The pressure is varied for ZnS (R3m). The aim is a volume per atom of 17.5 Å³, with a tolerance of 0.1 Å³. Quantum ESPRESSO 7.5 computes each run with PBEsol. Only the following settings can be computed: 0, 3, 6 and 9 GPa.

The first run is at 0 GPa. It gives 19.2 Å³. The value so far is too high. We know that pressure lowers the volume per atom. The next setting is therefore 6 GPa. It gives 18.0 Å³. Draw a straight line through the last two points. It meets the target near 8.5 GPa. At 9 GPa, the closest setting, we get 17.5 Å³. This is within the tolerance. The search ends.

All runs from the steps above are collected below in the order in which they were made.

| pressure (GPa) | volume per atom (Å³) |
|---|---|
| 0 | 19.2 |
| 6 | 18.0 |
| 9 | 17.5 |